### The biaxial strain in the (0001) plane at which CdCl2 (R-3m) reaches a set band gap

At which biaxial strain in the (0001) plane does the band gap of CdCl2 (R-3m) come to 3.53 eV, within 0.01 eV? The search answers this with PBE+D3(BJ) calculations in GPAW 26.7.0. Calculations are available only at -1.2, 0, +1.2 and +2.4 %.

The first run is at +2.4 %. It gives 3.26 eV.

The first run used an extreme setting. Its value was too low. Only settings on one side remain. The next run uses 0 %. It gives 3.45 eV.

A straight line through the last two runs reaches the target at about -1.0 %. The nearest available setting is -1.2 %. It gives 3.53 eV.

This value is close enough to the target. The search is complete.